## Which of the crystals of space group I-4m2 has the wanted maximum zone-centre phonon frequency without LO shift

Problem: which of the 16 crystals of space group I-4m2 has a maximum zone-centre phonon frequency without LO shift of 358.6 cm⁻¹, to within 20.0 cm⁻¹? The maximum zone-centre phonon frequency without LO shift is calculated with r2SCAN in the unnamed code, one candidate at a time. Earlier calculations give the volume per atom of each candidate, listed below.

```
candidate  volume per atom (Å³)
Ga2InP3                  21.994
Si4Ge5Pb                 23.070
Hg5Se2S3                 27.405
Al2In3Sb5                32.795
PdSiGe                   17.052
ZrHf2NbN4                11.506
Zn3TeS2                  22.344
MgHg4Se5                 28.867
SiGe4                    22.207
GaIn2N3                  14.084
YSc2InN4                 12.566
ZnPb2Se2S                31.755
SiGeSn2O8                10.992
TiSi2C3                  11.259
Ga3In2As5                24.961
Ge4Sn                    25.170
```

We are guided by earlier results for crystals of space group I-4m2: where the volume per atom is larger, the maximum zone-centre phonon frequency without LO shift is mostly lower.

The first candidate is SiGeSn2O8. Its maximum zone-centre phonon frequency without LO shift comes out at 969.7 cm⁻¹.

The result is too high, so a crystal with a larger volume per atom comes next: ZnPb2Se2S, with a volume per atom of 31.755 Å³. It gives 236.0 cm⁻¹.

A linear estimate from the last two results gives a volume per atom of roughly 28.286 Å³. The closest remaining candidate is MgHg4Se5, at 28.867 Å³, which gives 284.9 cm⁻¹.

A straight line through the last two results puts the target at a volume per atom of about 24.514 Å³. Of those left, Ga3In2As5 is nearest (24.961 Å³) and gives 266.3 cm⁻¹.

Ga3In2As5 does not follow the rule of thumb: its result lies further from the target. Other factors besides the volume per atom matter, and we continue. Since the value falls short of the target, we choose a smaller volume per atom: Ga2InP3 (21.994 Å³), which gives 364.3 cm⁻¹.

The target of 358.6 cm⁻¹ is met by Ga2InP3 (364.3 cm⁻¹), after five runs.